# Tuning the electronic permittivity of ScIn3O6 (R3) through the share of In replaced by Al

This part of the report searches for the share of In replaced by Al that gives ScIn3O6 (R3) an electronic permittivity of 4.24, within 0.05, based on calculations with PBEsol in VASP. Only the settings 0, 33.3, 66.7 and 100 % were available for the runs.

I started with a run at 0 %, which gives 4.83. Run one used an end setting and came out too high. That leaves settings on one side only. Next is 66.7 %, which gives 4.21. This meets the target of 4.24 within the tolerance, which brought the search to an end. From interpolation between the runs, the setting that gives exactly 4.24 is about 63.5 %.